# Tuning the volume per atom of YSc2InO6 (R3) through the biaxial strain in the (0001) plane

For YSc2InO6 (R3), we look for the biaxial strain in the (0001) plane that brings the volume per atom to 12.05 Å³, allowing a deviation of 0.01 Å³, and we do so by running LDA calculations in Quantum ESPRESSO 7.5. The only settings at which we can run the calculation are 0, +0.5, +1 and +1.5 %.

The first run, at +1 %, gives 12.17 Å³. To correct a value that is too high, we use the fact that stretching a crystal usually gives it more volume. It points to 0 % as the next setting, for which we find 12.05 Å³. That falls within the tolerance, so no further runs are needed, and the search is complete after two runs.